**Locating the pressure at which Ge3PbTe4 (R3m) attains a given density**

The aim of this series is to determine at which pressure the density of Ge3PbTe4 (R3m) reaches 6.935 g/cm³, within 0.030 g/cm³. Calculations with HSE06 in VASP 6.6.1 are used to answer this. Calculations can be carried out only at the following settings: 0, 1, 2 and 3 GPa.

The initial run was made at 1 GPa and produced 6.593 g/cm³. It is established that pressure raises the density. Given that the value so far is too low, the next setting to examine is 2 GPa, and its result is 6.777 g/cm³. A straight line through the last two runs reaches the target at about 2.9 GPa. The nearest available setting is 3 GPa, which gave 6.936 g/cm³. The tolerance is met, and the search is accordingly closed.